We seek the biaxial strain in the (111) plane at which Li (bcc) has a volume per atom of 20.17 Å³ (tolerance 0.03 Å³). The volume per atom is calculated with PET-OMat-S, using UPET 0.3.1. The runs are restricted to -2.25, -1.5, -0.75 and 0 %, and no other settings are available.

The first run, at −1.5 %, gives 19.71 Å³.

So far the result is too low, and stretching a crystal usually gives it more volume. This points to 0 %, where we obtain 20.15 Å³.

This falls within the tolerance, which ends the search.